I want to find the pressure at which Pb5Te4S (I4/mmm) has a volume per atom of 31.45 Å³, to within 0.10 Å³. The runs use PET-MAD-S 1.6 in UPET 0.3.1. Runs are possible only at the following settings: 0, 1.5, 3 and 4.5 GPa.

The run at 0 GPa comes out at 33.50 Å³. The value so far is too high. Since pressure lowers the volume per atom, the next run moves to 1.5 GPa, which gives 32.35 Å³.

From the last two runs, a linear estimate gives 2.7 GPa. The closest setting available is 3 GPa, and it gives 31.38 Å³. With this result inside the tolerance, the search is complete after three runs.